For ScTaO4 (P2_1/c), the biaxial strain in the (001) plane is sought at which its band gap comes to 4.58 eV, within 0.01 eV, by means of LAK calculations performed with VASP 6.6.1. The calculations start from crystal structures that had already been relaxed with PBE. Calculations are available only at -3.6, -2.4, -1.2 and 0 %, so the answer can be given only in terms of these settings.

At −2.4 %, the initial run produces 4.53 eV. This is too low, and a single run does not show in which direction the setting should move, so a second run is made at 0 %, giving 4.35 eV. A linear estimate based on the last two runs puts the target near −3.1 %. Since the closest setting available is −3.6 %, the run is made there, with a result of 4.58 eV. This falls within the tolerance around the target of 4.58 eV, so the search closes after three runs.

The complete sequence of runs set out above is given in the table below, from the first calculation to the last.

| strain (%) | band gap (eV) |
|---|---|
| −2.4 | 4.53 |
| 0 | 4.35 |
| −3.6 | 4.58 |